Which biaxial strain in the (100) plane brings ReMoO5 (Cc) to the set density

Goal: find the biaxial strain in the (100) plane at which the density of ReMoO5 (Cc) reaches 7.059 g/cm³, within 0.020 g/cm³. Calculations with PBE in VASP answer this. Calculations are available at -2, -1, 0, +1 and +2 % and at no other settings.

Starting at 0 %: 7.238 g/cm³.
Next run: +2 %, chosen because the value is too high and stretching a crystal usually lowers its density. It gives 7.048 g/cm³.
Close enough to 7.059 g/cm³, and the search stops here.